**A crystal of specified formation energy from crystals of space group P4mm that contain nitrogen**

The 9 crystals of space group P4mm that contain nitrogen are searched for a formation energy of −1.458 eV/atom, within 0.050 eV/atom, by calculating one candidate at a time with HSE06 in VASP 6.6.1. The table lists the mean nearest-neighbour distance of each candidate, as obtained in earlier calculations.

```
candidate  mean nearest-neighbour distance (Å)
SrTaNO2                                  2.080
Sc2GaInN4                                2.159
BaTaNO2                                  2.117
YSc2InN4                                 2.237
CaNbNO2                                  1.996
CaTaNO2                                  2.020
SrNbNO2                                  2.040
Sc2AlInN4                                2.124
BaNbNO2                                  2.089
```

In earlier results for crystals of space group P4mm that contain nitrogen, the formation energy is mostly higher where the mean nearest-neighbour distance is larger. Candidates are chosen accordingly.

First candidate: SrTaNO2, giving −2.485 eV/atom. The result is too low, so YSc2InN4 follows, with a larger mean nearest-neighbour distance of 2.237 Å. It yields −1.428 eV/atom. The result is within the tolerance, and this crystal is the one sought.